## Finding the biaxial strain in the (0001) plane at which MgS (P6_3mc) has a desired mean nearest-neighbour distance

To establish the biaxial strain in the (0001) plane at which the mean nearest-neighbour distance of MgS (P6_3mc) equaled 2.440 Å to within 0.001 Å, a series of LDA calculations was run in SIESTA. Only the settings -2, -1, 0, +1 and +2 % were available for the calculations.

The starting point was +1 %, with a result of 2.445 Å.

The result was too high, so the next setting was taken on the side indicated by the relation that stretching a crystal usually moves its atoms apart. 0 % was then calculated, giving 2.440 Å.

This value fell within the tolerance, so the search was concluded after two runs.